Objective: identify which of 10 crystals that contain titanium has a volume per atom of 20.18 Å³, within 0.40 Å³. The volume per atom is calculated for one candidate at a time with LDA in CP2K 2026.2. For guidance, the previously known mean atomic mass of each candidate is listed.

| candidate | structure | mean atomic mass (u) |
|---|---|---|
| ZrTiN | Pmn2_1 | 51.0 |
| Ti2GaC | P6_3/mmc | 44.4 |
| ZrTiC2 | P4/mmm | 40.8 |
| TiGa3 | I4/mmm | 64.3 |
| TiBr2 | CdI2 type | 69.2 |
| TiGe2 | Fddd | 64.4 |
| TiAl3 | C2/m | 32.2 |
| TiBrO | Pmmn | 47.9 |
| Ti4AlInN2 | P-6m2 | 45.2 |
| TiVCN | P4/mmm | 31.2 |

In earlier results for crystals that contain titanium, crystals with a higher mean atomic mass mostly also had a larger volume per atom, and this is used to direct the search.

Starting with Ti2GaC, the calculation yields a volume per atom of 12.98 Å³. To raise the result, TiBr2 is chosen, whose mean atomic mass is higher (69.2 u). Its value is 21.74 Å³. A straight line through the last two results puts the target at a mean atomic mass of about 64.8 u. Of the remaining candidates, TiGe2 (64.4 u) comes nearest. It gives 15.14 Å³. Outcome: no match. Expected range of mean atomic mass, derived from the results so far and the search rule: 64.4 u to 69.2 u. Untried candidates within this range: none. Closest computed value: 21.74 Å³, for TiBr2. Runs performed: three runs.